Calculations with PET-MAD-S 1.6 in UPET serve to determine the strain along [0001] under uniaxial stress at which MoN (NiAs type) reaches a transverse strain of 0.48 %, within 0.08 %. The accessible settings are limited to -2.4, -1.2, +1.2 and +2.4 %, and no intermediate values can be run.

The first run, at -2.4 %, gives 0.86 %. It is known that a crystal that is stretched in one direction usually shrinks across it. With the current value too high, the search moves to +1.2 %, and the run returns -0.37 %. Next, a linear estimate through the last two runs gives about -1.3 %, so the run is made at -1.2 %, the nearest available. It gives 0.44 %. That result lies within the tolerance, so the search stops here after three runs.